Which of the 8 crystals that contain potassium has a minimum direct gap of 3.851 eV? A result within 0.100 eV is accepted, and the minimum direct gap is obtained for each candidate separately from PBE0 calculations in the unnamed code. All structures used here had been relaxed beforehand, with PBE. Below, each candidate is listed together with its known mean atomic mass.

| candidate | mean atomic mass (u) |
|---|---|
| K2BaSi4 (Ima2) | 46.8 |
| K2In2IBr2Cl (P4mm) | 78.7 |
| K3Na2Br5 (I4/mmm) | 56.3 |
| KLaSn2O6 (P4/mmm) | 51.1 |
| KLaZr2O6 (P4/mmm) | 45.6 |
| KYF4 (R-3m) | 34.0 |
| KCl (rock salt) | 37.3 |
| KLaTi2O6 (P4/mmm) | 37.0 |

Earlier results for crystals that contain potassium show that those with a higher mean atomic mass mostly have a smaller minimum direct gap. This is used to guide the choice of the next candidate.

For KCl, taken first, the minimum direct gap comes out as 7.087 eV. This is too high, so a crystal with a higher mean atomic mass is taken next: K3Na2Br5, whose mean atomic mass is 56.3 u. It gives 5.878 eV. A value above the target calls for a crystal with a higher mean atomic mass. The choice falls on K2In2IBr2Cl (78.7 u), which yields 3.824 eV. The crystal sought has thus been found, after three runs.